Finding the pressure at which SiO2 (I4/mmm) reaches a target volume per atom

Using DFTB+ 25.1 with non-SCC DFTB, we search for the pressure that gives SiO2 (I4/mmm) a volume per atom of 16.3 Å³, accepting any result within 0.1 Å³ of this value. The setup permits computations at 0, 3, 6, 9 and 12 GPa, and no further settings are included in the series.

We begin at 9 GPa, where the calculation yields 15.7 Å³.

As the current result is too low and pressure lowers the volume per atom, the search continues on the side this indicates, with 6 GPa. That run gives 16.0 Å³.

The linear estimate from the last two runs places the target at roughly 3.0 GPa, so the next run is made at 3 GPa, the nearest setting available. It gives 16.3 Å³.

That is close enough to the target, so the search stops at this point, having taken three runs.